Among 11 crystals that contain magnesium, which reaches a volume per atom of 27.29 Å³ to within 0.60 Å³? Unnamed-code calculations with PBEsol, one candidate at a time, will tell. The mean atomic mass of each candidate is already known:

| candidate | structure | mean atomic mass (u) |
|---|---|---|
| MgGe2TeO6 | Fm-3m | 39.32 |
| Mg5Se2S3 | Cm | 37.56 |
| SrMg2InSn | I4mm | 73.95 |
| MgPb3O4 | P4/mmm | 88.74 |
| MgPb3Te2Se2 | R3m | 132.38 |
| MgGa2Se4 | I-4 | 68.52 |
| Mg3ZnSi2O8 | R-3m | 23.03 |
| MgCdGe2P4 | I-4 | 50.73 |
| MgZnCd2TeS3 | Pm | 67.29 |
| Mg3Zn2Hg3Se8 | Cmm2 | 89.83 |
| MgZnCd6Hg2Se10 | P1 | 97.75 |

In earlier results for crystals that contain magnesium, mean atomic masses and volumes per atom mostly rise together: a higher mean atomic mass, a larger volume per atom. The selection follows this trend.

The calculation for Mg3ZnSi2O8, the first candidate, yields 9.48 Å³. The result is below the target. We move to a higher mean atomic mass and take MgZnCd6Hg2Se10 (97.75 u), which gives 27.42 Å³. This crystal matches the target value 27.29 Å³, so the search stops after two runs.